We seek the strain along a shortest lattice vector under uniaxial stress at which the maximum zone-centre phonon frequency without LO shift of ZrS2 (single layer) equals 333.6 cm⁻¹ to within 0.5 cm⁻¹. The calculations use PET-MAD-S 1.6 as implemented in UPET 0.3.1. Runs are limited to -1.5, -0.75, 0, +0.75 and +1.5 %, and no intermediate settings are available.

We begin at 0 %, which gives 337.8 cm⁻¹.

This is too high, and a single run does not show which way to go, so a second run is made at -0.75 %. It gives 340.3 cm⁻¹.

Drawing a straight line through the two most recent points gives about +1.26 % for the target. The closest setting we can use is +1.5 %, and it yields 333.4 cm⁻¹.

The result is within the tolerance of the target value, so no further runs are needed.